The task here is to find the pressure at which the longitudinal speed of sound of CuI (zinc blende) comes to 3.44 km/s, within 0.01 km/s. We answer it by calculation with PET-OMAD-S in UPET. For this question the available settings are 0, 0.5, 1 and 2 GPa, and the answer must be drawn from among them.

At 0 GPa, the starting point, the result is 3.40 km/s.

Because the opening run used a setting at the end of the range and fell short, every remaining candidate lies on a single side of it. We take 1 GPa next and obtain 3.47 km/s.

A straight line through the last two points meets the target at about 0.57 GPa. The nearest available setting, 0.5 GPa, yields 3.43 km/s.

That is within the tolerance, and the search stops here.